The aim is to find, among 12 crystals that contain chlorine, a crystal whose volume per atom is 37.6 Å³ within 0.7 Å³. Each candidate is calculated in turn with r2SCAN in VASP. The table gives the mean atomic mass, already known, for every candidate.

| candidate | structure | mean atomic mass (u) |
|---|---|---|
| Rb2PtCl6 | Fm-3m | 64 |
| Cs2Sr2BrCl5 | I4/mmm | 70 |
| CdCl2 | Pnnm | 61 |
| Ca2CuCl2O2 | I4/mmm | 35 |
| Mg2PCl | P-6m2 | 29 |
| Na5BrCl4 | R-3m | 34 |
| K4I3Cl | Pm-3m | 72 |
| Rb2KAsCl5F | I4mm | 48 |
| Li6VBr2Cl6 | Fm-3m | 31 |
| NaCdCl3 | cubic perovskite | 48 |
| AgCl | P6_3/mmc | 72 |
| Cs2SnPbBr2Cl4 | I4/mmm | 89 |

The choice rests on earlier results for crystals that contain chlorine, in which a higher mean atomic mass mostly comes with a larger volume per atom.

The search starts with K4I3Cl, which gives 41.8 Å³. Since the value is too high, Rb2PtCl6 follows, with its lower mean atomic mass of 64 u. The result is 27.5 Å³. Linear estimate from the last two results: a mean atomic mass of about 70 u. The closest remaining candidate is Cs2Sr2BrCl5, at 70 u, giving 37.4 Å³. That meets the target: Cs2Sr2BrCl5, with 37.4 Å³, found in three runs.